The lattice parameter b of TaVO4 (Cmmm) should reach 6.50 Å within 0.01 Å. The pressure is varied to find the point. Method: PW91, program: SIESTA. The choice is limited to 0, 5, 10, 15 and 20 GPa. Runs at other settings are not possible.

The search starts at 0 GPa, which gives 6.71 Å.

Current value: too high. Since pressure usually shortens the lattice parameters, the search moves toward 10 GPa. The run at 10 GPa gives 6.59 Å.

Right direction, too short a step. Next: 20 GPa. Result: 6.50 Å.

The value is within the tolerance. The target was 6.50 Å. Runs made: three runs.